Crystals that contain tin: a search by volume per atom

Among 13 crystals that contain tin, we want one whose volume per atom comes to 19.7 Å³, within 0.6 Å³. The calculations use LDA in Quantum ESPRESSO 7.5, one candidate at a time.

The table below lists the mean atomic mass of each candidate, which we already know.

| candidate | mean atomic mass (u) |
|---|---|
| Ti2GeSnC2 (P3m1) | 51.85 |
| K2SnBiAsS6 (P3) | 61.20 |
| CuSn (NiAs type) | 91.13 |
| Sn3TeSe2 (P-3m1) | 106.95 |
| Ge9Sn (R3m) | 77.24 |
| ZnSnSe2 (I4/mcm) | 85.51 |
| Sn3Pb4Se7 (R-3m) | 124.12 |
| TaSn2BiO6 (Fm-3m) | 72.33 |
| KLaSn2O6 (P4/mmm) | 51.14 |
| Ba2TaSnO6 (P4/mmm) | 67.03 |
| ScCuSn (half-Heusler) | 75.74 |
| CdSnO3 (R-3) | 55.82 |
| Si2Ge3SnN8 (Pm) | 36.06 |

Earlier results for crystals that contain tin show that those with a higher mean atomic mass mostly have a larger volume per atom. We use this to guide our choice. The first candidate is Ba2TaSnO6, which gives 14.4 Å³. The value is below the target. We move to a higher mean atomic mass and pick CuSn, with 91.13 u, which gives 17.7 Å³. A linear estimate based on the last two results points to a mean atomic mass of about 105.74 u. We pick Sn3TeSe2, whose mean atomic mass of 106.95 u is nearest among the remaining crystals, and get 27.0 Å³. Here the search comes to an end without a hit. To see why, look at the range: based on what we have computed and the rule behind the search, the mean atomic mass should sit between 91.13 u and 106.95 u. Every candidate still left lies outside it. Of the crystals we did compute, CuSn came closest, with 17.7 Å³.